Among 12 crystals that contain hafnium, which one comes to a density of 10.6 g/cm³, within 0.2 g/cm³? To find out, PBE calculations are run in CP2K 2026.2, one crystal at a time. For every candidate the mean atomic mass is known in advance. It is given in the table below.

| candidate | structure | mean atomic mass (u) |
|---|---|---|
| Zr2Hf2TiN5 | R-3m | 66 |
| HfRu2N3 | P-3m1 | 70 |
| Hf2Ni2Sn | P4/mbm | 119 |
| HfNiSi2 | Pmma | 73 |
| HfSiO4 | F-43m | 45 |
| ZrHf2TiN4 | Cm | 69 |
| ZrHfN | Cmmm | 95 |
| Hf2AlCu | P4/mmm | 112 |
| HfS2 | P4_2/nmc | 81 |
| HfPdSi | Pnma | 104 |
| HfNiSi | half-Heusler | 88 |
| Hf2CN | Cm | 96 |

Earlier results for crystals that contain hafnium show that those with a higher mean atomic mass mostly have a higher density. This guides the choice of the next candidate. The search begins with Hf2Ni2Sn, whose density is 11.5 g/cm³. Too high, so a lower mean atomic mass is wanted next. Hf2AlCu, with 112 u, gives 10.5 g/cm³. So this crystal meets the target 10.6 g/cm³, and no further candidates need to be checked.